For AlGa4P5 (Imm2), we look for the share of P replaced by N at which the mean nearest-neighbour distance equals 2.23 Å within 0.02 Å. Each run uses PBE in VASP 6.6.1. Our calculations admit no settings other than 0, 20, 60, 80 and 100 %.

We begin at 0 % and obtain 2.38 Å. With the first run at the outermost setting and its value too high, all remaining settings lie on a single side. The calculation therefore continues with 60 %, which yields 2.05 Å. From a linear estimate through the last two points, the target lies at about 27 %. At 20 %, the closest available setting, the calculation gives 2.23 Å. This lies within the tolerance, and the search ends after three runs.